**Choosing the strain along [010] under uniaxial stress for a desired density in NbMo3 (Cmmm)**

The density of NbMo3 (Cmmm) depends on the strain along [010] under uniaxial stress, and the task is to find the setting at which it equals 9.632 g/cm³ within 0.007 g/cm³. All calculations use optB88-vdW in VASP. The calculations are possible at the settings -2, -1, 0, +1 and +2 % and at no others.

Starting at +1 %, the calculation returns 9.664 g/cm³. So far the value is too high. Since stretching a crystal usually lowers its density, the next setting should lie on the side that corrects this, and +2 % was chosen. It gave 9.628 g/cm³. The result of 9.628 g/cm³ at +2 % is within the tolerance, and +2 % is taken as the answer. In all, two runs were needed.